Goal: find the strain along the line at right angles to a shortest lattice vector under uniaxial stress at which the band gap of InSe (single layer) reaches 1.70 eV, within 0.01 eV. Calculations with PBEsol in GPAW answer this. Possible settings: -1.6, -0.8, 0, +0.8 and +1.6 % only.

First run at 0 % gives 1.67 eV. Too low. With one point the direction is unknown, so the next run is at +0.8 %, giving 1.62 eV. By a straight line through the last two points, the target lies at about −0.48 %. The run at −0.8 %, the closest setting available, gives 1.72 eV. No available setting gives 1.70 eV within the tolerance. Between the neighbours −0.8 % and 0 % it would be reached at about −0.48 %, judging by a straight line through their results. Closest run: −0.8 %, 1.72 eV.